For TiO2 (C2/m), the aim was to find the biaxial strain in the (001) plane at which the band gap came to 2.938 eV, to within 0.007 eV. This was done by calculations with PBEsol, using Quantum ESPRESSO. Only the settings -3, -2, -1 and 0 % were open to calculation.

The value obtained in the first run, at 0 %, was 2.798 eV. A value that was too low came from the first run, which had used the outermost setting. This left settings on a single side, and the run with -2 % that came next gave 2.892 eV. A straight line through the last two runs reached the target at about -3.0 %. The nearest available setting was -3 %, which gave 2.941 eV. This lay within the tolerance of the target, and the search ended there after three runs.